# LiBS2 (R3m): the pressure needed for a target lattice parameter c

This search finds the pressure that gives LiBS2 (R3m) a lattice parameter c of 18.443 Å, within 0.040 Å. Each run is a SevenNet-l3i5 calculation in SevenNet. Calculations are available only at 0, 2, 4, 6 and 8 GPa.

A first calculation at 0 GPa returns 18.870 Å. So far the result is too high. Because pressure usually shortens the lattice parameters, the search moves to 2 GPa. The result there is 18.641 Å. A straight line through the two latest results meets the target near 3.7 GPa, so the next run uses 4 GPa and gives 18.433 Å. That result meets the target of 18.443 Å within the tolerance. The search stops after three runs.